We want the Drude plasma energy of AlRu (CsCl type) to come to 7.97 eV, give or take 0.01 eV, and we look for the strain along [001] under uniaxial stress that does this. Each run is a PBEsol calculation in the unnamed code. Our choice is restricted to -3.6, -2.4, -1.2 and 0 %, because these are the only settings at which a run can be done.

We start at -1.2 % and obtain 7.94 eV. We are below the target and need a second point to find the direction. At 0 % the result is 7.87 eV. The direction was wrong, so we go to the other side, to -2.4 %, and get 7.97 eV. This matches the target of 7.97 eV within the tolerance, so the search stops after three runs.